This entry records the search for a crystal, among 10 crystals of the Cu3Au type, with a Fermi velocity of 2.79 ×10⁵ m/s, within 0.20 ×10⁵ m/s. The Fermi velocity is calculated with LDA (VWN) in FLEUR, one candidate at a time. All structures used here were previously relaxed with PBEsol.

The values of the mean atomic mass, known beforehand for all candidates, are given in the table below.

```
candidate  mean atomic mass (u)
Fe3Si                      48.9
PtRu3                     124.6
LaPd3                     114.5
Cd3Ni                      99.0
Fe3W                       87.8
Zr3Cd                      96.5
MnPt3                     160.0
InCd3                     113.0
NbIr3                     167.4
TiAg3                      92.9
```

The search is guided by earlier results for crystals of the Cu3Au type: in these, a higher mean atomic mass is mostly accompanied by a higher Fermi velocity.

The search begins with InCd3, for which the calculated Fermi velocity is 14.39 ×10⁵ m/s. Too high, so Fe3W is tried next, with a lower mean atomic mass of 87.8 u. Its result is 2.74 ×10⁵ m/s. With this result inside the tolerance, the crystal sought has been found after two runs.